Which of 11 crystals of space group R32 has a mean nearest-neighbour distance of 2.596 Å, within 0.030 Å? To find out, the mean nearest-neighbour distance is calculated with PET-MAD-S 1.6+D3(BJ) in UPET for one candidate at a time. Already available for all candidates is the mean atomic mass, listed in the following table.

| candidate | mean atomic mass (u) |
|---|---|
| ScB5N6 | 15.25 |
| CdSnO3 | 55.82 |
| LuYAl2O6 | 41.38 |
| GaInS3 | 56.14 |
| CaHfS3 | 62.95 |
| KLiTa2O6 | 50.39 |
| GaInO3 | 46.51 |
| LaYAl2O6 | 37.78 |
| Sc2TiPbO6 | 44.10 |
| CaZrS3 | 45.50 |
| BaLa2TiO6 | 55.90 |

Previous results for crystals of space group R32 indicate that a higher mean atomic mass mostly comes with a larger mean nearest-neighbour distance. Candidates are chosen with this in mind.

The first candidate is GaInO3, whose mean nearest-neighbour distance comes out at 2.021 Å. The result lies below the target. The next candidate therefore has a higher mean atomic mass, namely CaHfS3 at 62.95 u, and gives 2.582 Å. This crystal is the one sought, and the search ends after two runs.